For TiGa5Co (P4/mmm), the pressure is varied until the mean nearest-neighbour distance reaches 2.5052 Å, within 0.0040 Å. Each value comes from PBE in GPAW 26.7.0. Runs are only possible at the settings 0, 3, 6 and 12 GPa.

A first run at 0 GPa yields 2.5435 Å. Pressure usually brings the atoms closer together. With the value so far too high, the search continues at 3 GPa, which yields 2.5224 Å.

A straight line through the last two runs reaches the target at about 5.4 GPa. The nearest available setting is 6 GPa, which gives 2.5037 Å. The result lies within the tolerance, and the search ends after three runs.

For reference, the runs described above are listed here in order of execution.

\begin{tabular}{lr}
\hline
pressure (GPa) & mean nearest-neighbour distance (Å) \\
\hline
0 & 2.5435 \\
3 & 2.5224 \\
6 & 2.5037 \\
\hline
\end{tabular}